The goal is a density of 8.2 g/cm³, within 0.2 g/cm³. The candidates are 13 crystals of space group P-6m2. We calculate them one after the other with r2SCAN+D3(BJ)-ATM, using the unnamed plane-wave code. Below is the mean atomic mass of each candidate. These values are already known.

| candidate | mean atomic mass (u) |
|---|---|
| TaMoS4 | 67.52 |
| ZnSnN2 | 53.03 |
| ZnSiN2 | 30.37 |
| Nb2SeS | 74.21 |
| Sc2CdSnO6 | 41.70 |
| Cu2AgSn | 88.42 |
| TiWO4 | 49.28 |
| WMoO4 | 57.30 |
| MoSeS | 68.99 |
| ZnGeN2 | 41.51 |
| Ti6AlSiC4 | 32.53 |
| KCaCO3F | 22.60 |
| Ti2SeS | 51.69 |

This rule holds for crystals of space group P-6m2 in earlier results: if the mean atomic mass is higher, the density is mostly higher too. It guides the search.

For ZnSiN2, the first candidate, the density is 4.4 g/cm³. The result is too low. Next comes a crystal with a higher mean atomic mass. We take Nb2SeS (74.21 u) and get 7.5 g/cm³. A straight line through the last two results puts the target at a mean atomic mass of about 84.11 u. Of the crystals left, Cu2AgSn comes nearest, with 88.42 u. It gives 8.4 g/cm³. The search ends here, after three runs. This is the crystal we looked for.